At which strain along [010] under uniaxial stress does the density of WMoSe4 (Pmmn) come to 8.032 g/cm³, within a tolerance of 0.007 g/cm³? This is established through calculations with MACE-MPA-0+D3(BJ) using MACE 0.3.16. Calculations can be performed only at the following settings: -1, -0.5, 0, +0.5 and +1 %.

The search begins at +1 %, where the result is 7.928 g/cm³.

It is known that stretching a crystal usually lowers its density. As the value at this stage is too low, the search proceeds to 0 %, which gives 7.995 g/cm³.

A straight line through the last two runs reaches the target at about -0.55 %. The nearest available setting is -0.5 %, which gives 8.029 g/cm³.

The result is therefore close enough to the target of 8.032 g/cm³, and the search ends after three runs.